The objective is to find, among 8 crystals of space group Pm-3n that contain molybdenum, a crystal whose mean nearest-neighbour distance is 2.587 Å within 0.003 Å. Each candidate is calculated separately with MACE-MPA-0 in MACE.

The table below lists the known mean atomic mass for each candidate.

```json
[
  {"candidate": "Mo3Sn", "mean atomic mass (u)": 102},
  {"candidate": "AlMo3", "mean atomic mass (u)": 79},
  {"candidate": "Mo3Si", "mean atomic mass (u)": 79},
  {"candidate": "GaMo3", "mean atomic mass (u)": 89},
  {"candidate": "TaMo3", "mean atomic mass (u)": 117},
  {"candidate": "NbMo3", "mean atomic mass (u)": 95},
  {"candidate": "Mo3Ge", "mean atomic mass (u)": 90},
  {"candidate": "TiMo3", "mean atomic mass (u)": 84}
]
```

For crystals of space group Pm-3n that contain molybdenum, earlier results indicate that the mean nearest-neighbour distance is mostly larger where the mean atomic mass is higher. This trend is used to select the next candidate. For NbMo3, the first candidate, the calculated mean nearest-neighbour distance is 2.647 Å. To lower the result, the next crystal has a lower mean atomic mass: Mo3Si, at 79 u. Its calculation gives 2.535 Å. A linear estimate from the last two results places the target near a mean atomic mass of 86 u. The closest remaining candidate is TiMo3, at 84 u. Its result is 2.586 Å. The crystal sought has thus been found after three runs.